We searched 10 crystals of the NiAs type for a maximum zone-centre phonon frequency without LO shift of 176.9 cm⁻¹ within 4.0 cm⁻¹, running PBE in the unnamed plane-wave code on one candidate at a time. Earlier calculations had given the mean nearest-neighbour distance for every candidate, as listed below.

| candidate | mean nearest-neighbour distance (Å) |
|---|---|
| HfN | 2.2770 |
| MnSb | 2.7490 |
| ZnS | 2.5623 |
| RhPb | 2.7817 |
| PtSn | 2.7682 |
| MnS | 2.5269 |
| NiAs | 2.4548 |
| PtBi | 2.8476 |
| NiSe | 2.5038 |
| FeSe | 2.5691 |

Among crystals of the NiAs type, earlier results had shown that the maximum zone-centre phonon frequency without LO shift was mostly lower where the mean nearest-neighbour distance was larger. We used this to pick candidates. We started with ZnS, which gave 279.7 cm⁻¹. Since the result was too high, we chose MnSb, with a larger mean nearest-neighbour distance of 2.7490 Å. It gave 226.7 cm⁻¹. The result was above the target, so RhPb came next, at a larger mean nearest-neighbour distance of 2.7817 Å. It gave 169.4 cm⁻¹. The value fell short of the target, so we moved to a smaller mean nearest-neighbour distance and took PtSn (2.7682 Å), which gave 178.5 cm⁻¹. With this result the crystal was identified, and the search was complete.